I looked for the pressure at which the band gap of CdS (zinc blende) comes to 2.12 eV, within 0.01 eV, using HSE06 in PySCF. Structure relaxation was done earlier, with PBEsol. The setup allows runs at 0, 2, 4 and 8 GPa and at no other settings.

Starting at 2 GPa gives 1.95 eV. The value is too low. With only one run the direction is unknown, so I tried 4 GPa, which gives 2.01 eV.

A straight line through the last two runs reaches the target at about 7.7 GPa. The nearest available setting is 8 GPa, which gives 2.12 eV. That is within the tolerance of the target, so the search ends here.